# Tuning the volume per atom of In2Ge2O7 (Fd-3m) by biaxial strain in the (001) plane

Here we look for the biaxial strain in the (001) plane at which the volume per atom of In2Ge2O7 (Fd-3m) equals 10.711 Å³, within 0.030 Å³, based on r2SCAN calculations in VASP 6.6.1. Runs are available only at the following settings: 0, +1.2, +2.4 and +3.6 %.

At +3.6 %, the starting point, the result is 11.080 Å³. The value so far is too high. Since stretching a crystal usually gives it more volume, the next setting to try is +1.2 %, and it gives 10.721 Å³. That is within the tolerance of the target, so the search ends after two runs in total.